### Finding the biaxial strain in the (0001) plane that brings Al2CS (R3m) to a chosen mean nearest-neighbour distance

At which biaxial strain in the (0001) plane does the mean nearest-neighbour distance of Al2CS (R3m) reach 2.0241 Å, within 0.0010 Å? Calculations with PBE in the unnamed code answer this. Each candidate setting must come from this list: -3.6, -2.4, -1.2 and 0 %.

The search opens at 0 % with a result of 2.0443 Å.

The current value is too high. It is known that stretching a crystal usually moves its atoms apart, so the search shifts to -1.2 % and finds 2.0345 Å.

Drawing a straight line through the two latest points puts the target near -2.5 %. At -2.4 %, the nearest setting we can use, the value is 2.0246 Å.

That is within the tolerance, so the search stops here.